**Search among crystals that contain selenium for a given minimum direct gap**

Aim: find which of 9 crystals that contain selenium has a minimum direct gap of 0.28 eV, within 0.06 eV. The minimum direct gap is calculated with HSEsol in VASP, one candidate at a time. The crystal structures were relaxed beforehand with LDA, a different method. The table gives the known mean atomic mass of each candidate.

```
candidate  structure  mean atomic mass (u)
CdHgSeS          R3m                 106.0
Cd3SeS2         P3m1                  80.1
HgCdSe2        P-4m2                 117.7
Cd4HgSeS4      I-4m2                  85.7
ZnHgSe2        P-4m2                 106.0
TlBiTeSe         R3m                 155.0
Pb2TeSe       P4/mmm                 155.2
Cd4PbSeS4      I-4m2                  86.4
Cd2TeSe         P3m1                 107.8
```

Guide for the search: in earlier results for crystals that contain selenium, the minimum direct gap is mostly smaller where the mean atomic mass is higher.

1. First candidate: Cd2TeSe. Its minimum direct gap comes out at 1.04 eV.
2. This is too high. The next choice is TlBiTeSe, whose mean atomic mass is higher, at 155.0 u. It gives 0.25 eV.

The candidate TlBiTeSe gives 0.25 eV, which meets the target of 0.28 eV. The search used two runs.